## The volume per atom of InAs (rock salt) as a function of share of In replaced by Ga, with a search for a target value

At which share of In replaced by Ga does the volume per atom of InAs (rock salt) reach 21.291 Å³, within 0.200 Å³? I answer this with MACE-MPA-0 calculations in MACE. The available settings are 0, 25, 50, 75 and 100 %, and I have no runs between them.

At 25 %, the first result is 22.450 Å³. As the value is too high and one run leaves the direction open, my second run is at 75 %, with 20.270 Å³. A linear estimate gives about 52 %. The nearest setting to that is 50 %, where the result is 21.429 Å³. This is within the tolerance, so I stopped after three runs.

For reference, here are all of these runs in the order in which I carried them out.

| share replaced (%) | volume per atom (Å³) |
|---|---|
| 25 | 22.450 |
| 75 | 20.270 |
| 50 | 21.429 |